## Target elastic constant C11 within crystals of space group I4/mmm

Which of 13 crystals of space group I4/mmm has an elastic constant C11 of 191.30 GPa within 10.00 GPa? Elastic constant C11 is calculated one candidate at a time with SevenNet-0 in SevenNet. From previous calculations, the candidates have the following mean nearest-neighbour distances:

```
candidate   mean nearest-neighbour distance (Å)
Sr2TiN2F2                                  2.25
BaLa2Cu2O6                                 2.15
CoNi8                                      2.48
ThGeTe                                     3.10
Ag5Hg4                                     2.97
Nb2W2C3                                    2.16
Mg5Cu2O7                                   2.10
Sc2SO2                                     2.27
Sc2TeO2                                    2.35
HfRu2Si2                                   2.49
Ta2Mo3                                     2.76
Ag5Au4                                     2.93
Sc2SeO2                                    2.30
```

The search is guided by earlier results for crystals of space group I4/mmm: where the mean nearest-neighbour distance is larger, the elastic constant C11 is mostly lower.

Candidate 1 is Sc2TeO2, with an elastic constant C11 of 158.82 GPa. Since the target is undershot, the next candidate is Sc2SO2, whose mean nearest-neighbour distance is smaller at 2.27 Å, and it returns 230.36 GPa. A straight line through the last two results gives a mean nearest-neighbour distance of about 2.31 Å. The nearest candidate left, Sc2SeO2 with 2.30 Å, gives 193.79 GPa. Close enough to 191.30 GPa, so this is the crystal sought.